The share of Si replaced by Sn required for a given density of SiGe (zinc blende)

This entry determines the share of Si replaced by Sn at which SiGe (zinc blende) attains a density of 5.034 g/cm³, within a tolerance of 0.080 g/cm³. The calculations use PW91 and were run in GPAW 26.7.0. The available settings are restricted to 0, 25, 50, 75 and 100 %, and no intermediate values can be computed.

Starting at 25 %, one obtains 4.309 g/cm³. As the result is too low and its dependence on the setting is not yet known, a second run is carried out at 0 %. The value obtained is 3.793 g/cm³.

A straight line through the last two runs reaches the target at about 60 %. The nearest available setting is 50 %, which gives 4.729 g/cm³. On a linear estimate from the preceding two runs, the target should be met near 66 %. The next run is at 75 %, the nearest setting available, and gives 5.067 g/cm³. This value lies within the tolerance, so no further runs are needed.